This search looks for the pressure that brings the volume per atom of MgNi3C (Pm-3m) to 10.510 Å³ (tolerance 0.030 Å³). Calculations use r2SCAN in VASP 6.6.1. The available settings are limited to 0, 3, 6, 9 and 12 GPa, and the answer must be sought among these.

The first run, at 9 GPa, gives 10.382 Å³. The value so far is too low. Since pressure lowers the volume per atom, the next run uses 6 GPa, which gives 10.523 Å³.

That is within the tolerance, so the search stops here after two runs. If we interpolate between the runs, the exact value of 10.510 Å³ falls at about 6.28 GPa.